## Screening of crystals of space group R3m that contain nitrogen for a prescribed elastic constant C12

Using UPET and PET-OMAD-S, the elastic constant C12 is calculated for candidates from a set of 14 crystals of space group R3m that contain nitrogen, one at a time, until a value within 3 GPa of 92 GPa is found. The candidates and their formation energy, as obtained in earlier calculations:

```json
[
  {"candidate": "Ga5As2PN2", "formation energy (eV/atom)": -0.168},
  {"candidate": "ZrTi4Nb3N8", "formation energy (eV/atom)": -1.664},
  {"candidate": "HfSi4GeN8", "formation energy (eV/atom)": -0.936},
  {"candidate": "Ti2Mo2CN3", "formation energy (eV/atom)": -1.005},
  {"candidate": "YSc2GaN4", "formation energy (eV/atom)": -1.505},
  {"candidate": "Sc2Al2GaN5", "formation energy (eV/atom)": -1.323},
  {"candidate": "Al4As2PN", "formation energy (eV/atom)": -0.444},
  {"candidate": "Hf3Ta2Nb2N7", "formation energy (eV/atom)": -1.482},
  {"candidate": "HgSiN2", "formation energy (eV/atom)": 0.062},
  {"candidate": "Y2Al2GaN5", "formation energy (eV/atom)": -1.120},
  {"candidate": "YSc2AlN4", "formation energy (eV/atom)": -1.754},
  {"candidate": "YAlN2", "formation energy (eV/atom)": -1.267},
  {"candidate": "YSc2InN4", "formation energy (eV/atom)": -1.442},
  {"candidate": "Ga4InAs2N3", "formation energy (eV/atom)": -0.128}
]
```

Selection rule, valid for crystals of space group R3m that contain nitrogen: a higher formation energy mostly indicates a lower elastic constant C12, according to earlier results.

Candidate 1: YSc2InN4. Calculated elastic constant C12: 108 GPa. Above target. Selecting a higher formation energy: Y2Al2GaN5, formation energy -1.120 eV/atom, result 94 GPa. The value lies within the tolerance around the target of 92 GPa, so this crystal is the one sought.